We search 12 crystals that contain sulfur for one whose band gap equals 2.00 eV within 0.08 eV. Each candidate in turn gets a calculation with HSE06 in VASP 6.6.1. LDA provides the relaxed crystal structures that these calculations start from.

The known mean atomic mass of all candidates appears in the following table.

```json
[
  {"candidate": "WS3", "structure": "ReO3 type", "mean atomic mass (u)": 70.00},
  {"candidate": "ZrHf2TiS8", "structure": "P-42m", "mean atomic mass (u)": 62.71},
  {"candidate": "Hg4Se3S", "structure": "P-43m", "mean atomic mass (u)": 133.92},
  {"candidate": "Ga2CS", "structure": "P3m1", "mean atomic mass (u)": 45.88},
  {"candidate": "AlAgSeS", "structure": "R3m", "mean atomic mass (u)": 61.47},
  {"candidate": "PbSnS2", "structure": "Pmm2", "mean atomic mass (u)": 97.51},
  {"candidate": "Cd4Se3S", "structure": "Cm", "mean atomic mass (u)": 89.83},
  {"candidate": "Ca2ZrTiS2O4", "structure": "I4mm", "mean atomic mass (u)": 34.74},
  {"candidate": "Cd2Hg3PbSe3S3", "structure": "P31m", "mean atomic mass (u)": 113.91},
  {"candidate": "FeS2", "structure": "Pnnm", "mean atomic mass (u)": 39.99},
  {"candidate": "Hg4SeS3", "structure": "P-43m", "mean atomic mass (u)": 122.19},
  {"candidate": "Cd2Sn2Se3S", "structure": "R3m", "mean atomic mass (u)": 91.40}
]
```

Earlier results for crystals that contain sulfur guide the search. In these crystals, the band gap is mostly smaller when the mean atomic mass is higher.

1. Starting with Cd4Se3S, we find a band gap of 1.83 eV.
2. Since the value is too low, we choose WS3, with a lower mean atomic mass of 70.00 u. The calculation gives 0.00 eV.
3. Against the rule of thumb, WS3 takes us further from the target. The mean atomic mass does not decide the outcome alone. Since the value is too low, we choose FeS2, with a lower mean atomic mass of 39.99 u. The calculation gives 2.03 eV.

The crystal thus fulfils the condition, and the search ends after three runs.